The aim here is to find which of 8 crystals that contain tin has a longitudinal speed of sound of 3.626 km/s within 0.100 km/s, calculating the longitudinal speed of sound with MACE-MPA-0 in MACE for one candidate at a time.

Previous calculations supply the mean nearest-neighbour distance for all candidates, listed in the table that follows.

```
candidate       structure  mean nearest-neighbour distance (Å)
CaSn3          Cu3Au type                               3.3753
Si5GeSn2             Cmm2                               2.4575
HfSiGe2Sn4O16        Fmmm                               1.9537
LiTiSnSbO6             R3                               2.0386
Ba4TiNbSn2O12      I4/mmm                               2.2188
NiIrSn4            P4/mmm                               2.7358
CoCu2AuSn4           P2/m                               2.6457
Li4SnO4              Cmcm                               1.9770
```

Earlier results for crystals that contain tin show that those with a larger mean nearest-neighbour distance mostly have a lower longitudinal speed of sound, and this guided the choice of candidates.

For LiTiSnSbO6, the first candidate, the calculated longitudinal speed of sound is 5.118 km/s. Since the result lies above the target, the next candidate has a larger mean nearest-neighbour distance. It is CoCu2AuSn4, at 2.6457 Å, and it gives 3.629 km/s. That matches 3.626 km/s within the tolerance, so this crystal is the one being looked for.